**Search for a target band gap among crystals of space group I-42m**

From a set of 15 crystals of space group I-42m, a crystal with a band gap of 2.91 eV, within 0.10 eV, is to be found. For this, PBE calculations in CP2K 2026.2 are carried out on one candidate after another.

Values of the volume per atom from earlier calculations are available for all candidates and are collected below.

| candidate | volume per atom (Å³) |
|---|---|
| Zr3SnO8 | 11.8 |
| BaSrTa2N2O4 | 13.7 |
| Hf2InAgO6 | 12.9 |
| LaScAl2O6 | 10.4 |
| KScTi2O6 | 11.3 |
| MnCu2SnS4 | 20.9 |
| ZnCu2GeS4 | 19.3 |
| Li2Cu2WS4 | 18.3 |
| Rb3VSe4 | 45.4 |
| ZrHf2TiS8 | 20.4 |
| Al2GaInSb4 | 31.7 |
| LaYGa2O6 | 11.8 |
| La2MoO6 | 17.0 |
| CdCu2PbTe4 | 32.6 |
| Ba6SiGeO10 | 18.0 |

The choice of the next candidate is guided by earlier results for crystals of space group I-42m, in which a larger volume per atom is mostly accompanied by a smaller band gap. The first crystal taken up is Zr3SnO8, and its band gap is found to be 3.61 eV. This is above the target, so a crystal with a larger volume per atom is taken next. The choice is La2MoO6, whose volume per atom is 17.0 Å³, and it gives 3.53 eV. Since the value exceeds the target, the next candidate should have a larger volume per atom. The calculation for MnCu2SnS4, whose volume per atom is 20.9 Å³, gives 0.00 eV. On a linear estimate from the last two results, the target corresponds to a volume per atom of about 17.7 Å³. The nearest remaining candidate is Ba6SiGeO10, with 18.0 Å³. It gives 2.98 eV. With this result inside the tolerance, the search identifies this crystal as the one sought.